Pressure and the lattice parameter a of AlGaPN (R3m)

We look for the pressure that brings the lattice parameter a of AlGaPN (R3m) to 3.356 Å (tolerance 0.005 Å), calculating with PBEsol in the unnamed code. Runs are restricted to 0, 2.5, 5 and 10 GPa, and no other settings can be requested.

A first run at 0 GPa yields 3.457 Å.

So far the result is too high. It is known that pressure usually shortens the lattice parameters, so 2.5 GPa is the next setting to try. It gives 3.428 Å.

A linear estimate from the last two points puts the target near 8.7 GPa. We run at 10 GPa, the closest setting, and get 3.359 Å.

This is within the tolerance, so the search ends.